## Which of the crystals of four elements has the wanted formation energy

The target is a formation energy of -2.1489 eV/atom, within 0.0800 eV/atom. The candidates are 9 crystals of four elements. They are calculated one after the other with PBEsol in VASP 6.6.1.

The volume per atom of every candidate has been calculated before. These values appear in the table.

```
candidate    structure  volume per atom (Å³)
Ga3InSb2As2       Fmm2                26.925
Ga2SbAs2P        I-4m2                24.774
ZrMn2PbO6           R3                11.725
Ba2CuTeO6       I4/mmm                13.468
Ti3ZnCdO8          R3m                11.901
TaSi2GeO8         Pmm2                10.863
Sr2FeSnO6        Fm-3m                12.206
Zn3Si2GeP6        P31m                19.207
Cd6Te3Se2S        P31m                30.522
```

For crystals of four elements, volume per atom and formation energy mostly rise together in earlier results. A larger volume per atom thus points to a higher formation energy. This rule is limited to crystals of four elements. The search begins with Ga3InSb2As2. The result is -0.1621 eV/atom. The result is above the target, so we pick a crystal with a smaller volume per atom. This is Sr2FeSnO6, with 12.206 Å³. It yields -2.1460 eV/atom. Its result lies within the tolerance of the target value, -2.1489 eV/atom. This crystal is the one sought.